### Search for a target Young's modulus among crystals that contain aluminium

Calculations with MACE-MPA-0+D3(BJ) in MACE, made for one candidate at a time, are used to identify which of 12 crystals that contain aluminium has a Young's modulus of 112.8 GPa, within 10.0 GPa. Each candidate's mean nearest-neighbour distance, from earlier calculations, appears in the table below.

```
candidate           mean nearest-neighbour distance (Å)
Al5AgSe8 (F-43m)                                 2.4741
LiAlCd2Te4 (I-42m)                               2.6883
AlGa2Sb3 (P3m1)                                  2.6514
ScZn2Al3O8 (Cm)                                  1.9029
AlInAg2O4 (P-6m2)                                2.0712
LaScAl2O6 (P-3m1)                                1.9338
AlGa3InN5 (P2/m)                                 2.1138
ScAlInN3 (P2_1/m)                                2.1401
Mg2AlAgSe4 (I-42m)                               2.4676
LuAl3O6 (R3)                                     1.9012
Sc2AlGaO6 (R-3)                                  1.9394
AlGa2N3 (Imm2)                                   1.9080
```

Previous results show a trend within crystals that contain aluminium: a larger mean nearest-neighbour distance mostly goes with a lower Young's modulus. The search uses this to choose.

1. The search starts with LiAlCd2Te4, whose Young's modulus is found to be 31.5 GPa.
2. Too low a result leads to Mg2AlAgSe4, a candidate with a smaller mean nearest-neighbour distance (2.4676 Å). The calculation gives 43.2 GPa.
3. Since the result falls short of the target, the next candidate is ScAlInN3, with a smaller mean nearest-neighbour distance of 2.1401 Å. Its result is 315.4 GPa.

The search ended without a match. Based on the results gathered and the rule that guided the search, the wanted crystal was expected to have a mean nearest-neighbour distance between 2.1401 Å and 2.4676 Å, yet none of the untried candidates fell within that range. The closest result was that of Mg2AlAgSe4, at 43.2 GPa.